For Ba2CdTeS6 (I4/m) I look for the pressure at which the density comes to 4.898 g/cm³, within 0.020 g/cm³, using PBEsol calculations in VASP. The runs I have available cover 0, 1.5, 3 and 4.5 GPa and nothing in between.

Starting at 0 GPa, I find 4.576 g/cm³.

Since the value is too low and pressure raises the density, I shift to 1.5 GPa. The result there is 4.715 g/cm³.

If the value changed linearly, the target would be reached at about 3.5 GPa. The closest available setting is 3 GPa. It gives 4.836 g/cm³.

The value moved towards the target without reaching it, so I go further, to 4.5 GPa. It gives 4.945 g/cm³.

I cannot reach 4.898 g/cm³ with the settings available. The neighbours 3 GPa and 4.5 GPa bracket it without either being within the tolerance. My best choice is 4.5 GPa, with 4.945 g/cm³, and a straight line between the two results suggests about 3.9 GPa.

The table below lists all the runs I have just described, in the order in which I made them.

```
pressure (GPa)	density (g/cm³)
0	4.576
1.5	4.715
3	4.836
4.5	4.945
```